### Finding the pressure that gives GeSb2Te4 (I-4m2) the density we want

Our task is to find the pressure at which GeSb2Te4 (I-4m2) has a density of 6.377 g/cm³, within 0.010 g/cm³. We shall do this by running PBE calculations in GPAW 26.7.0. You cannot pick any setting you like, though. A run can be carried out at 0, 0.5, 1 and 2 GPa only.

Our first calculation is at 0 GPa. The result is 6.095 g/cm³. So far the value is too low. Since pressure raises the density, the next setting to try is 1 GPa, which gives 6.243 g/cm³. The last two runs define a straight line, which crosses the target near 1.91 GPa. The closest setting on offer is 2 GPa. It gives 6.379 g/cm³. This is within the tolerance, so the search ends here.